Which of 10 crystals of space group P3m1 that contain phosphorus has a band gap of 1.125 eV, within 0.050 eV? The candidates were calculated one at a time with WC in FLEUR to answer this. Before these calculations, all structures were relaxed with PBEsol. Known values of the mean atomic mass for all candidates are collected in the following table.

| candidate | mean atomic mass (u) |
|---|---|
| Ga2SbP | 73.05 |
| GaInBP3 | 48.05 |
| AlGaInP3 | 50.74 |
| CrFeAsP | 53.43 |
| In3As2P | 87.55 |
| Ga3As2P | 65.00 |
| Al3AsP2 | 36.30 |
| Al3As2P | 43.63 |
| AlInAsP | 61.92 |
| Ga3AsP2 | 57.67 |

Earlier results for crystals of space group P3m1 that contain phosphorus show that those with a higher mean atomic mass mostly have a smaller band gap, and this guided the choice of candidates.

The search begins with In3As2P, which gives a band gap of 0.000 eV.

Since the result lies below the target, the next candidate has a lower mean atomic mass. It is Ga3AsP2, at 57.67 u, and it gives 1.142 eV.

This is the crystal the search was looking for, so no further candidates were examined.